Which share of Te replaced by Se puts the lattice parameter c of Mg2Cd2HgTe5 (C2) at 10.01 Å, allowing 0.04 Å either way? Runs with r2SCAN in the unnamed plane-wave code provide the answer. The calculations could be run only at 0, 40, 60, 80 and 100 %.

A first run at 0 % returns 10.30 Å. The first run sat at one end of the range of settings, and its result came out too high. That leaves settings on one side only. The next run, at 40 %, gives 10.02 Å. That counts as a match for 10.01 Å. The search stops after two runs.